The task is to find the pressure that brings the lattice parameter a of Al2Ga5SbAs6 (R3m) to 3.975 Å within 0.006 Å. I use GFN1-xTB in tblite 0.8.0 for each run. Runs are only possible at 0, 2, 4, 6 and 8 GPa.

A first run at 0 GPa yields 4.077 Å. With the value too high, I use the fact that pressure usually shortens the lattice parameters and pick 2 GPa next. This gives 4.033 Å.

The straight line through the last two runs crosses the target at about 4.6 GPa. I therefore calculate at 4 GPa, the nearest setting, which yields 3.996 Å. A straight line through the last two runs reaches the target at about 5.1 GPa. The nearest available setting is 6 GPa, which gives 3.964 Å. Since 4 GPa and 6 GPa are adjacent settings whose results straddle the target of 3.975 Å, and both fall outside the tolerance, no setting succeeds. I report 6 GPa as the closest, with 3.964 Å, and an interpolated estimate of about 5.3 GPa.